We look for the biaxial strain in the (001) plane that brings the density of Ta2AsP (Imm2) to 11.54 g/cm³. A deviation of 0.01 g/cm³ is allowed. The method is PET-OMat-S, in UPET. Runs are possible only at -0.5, 0, +0.5 and +1 %.

We begin at 0 % and get 11.60 g/cm³. The current value is too high. Physics tells us that stretching a crystal usually lowers its density. This points to +0.5 %, which gives 11.54 g/cm³. This is within the tolerance of the target value. We stop here after two runs.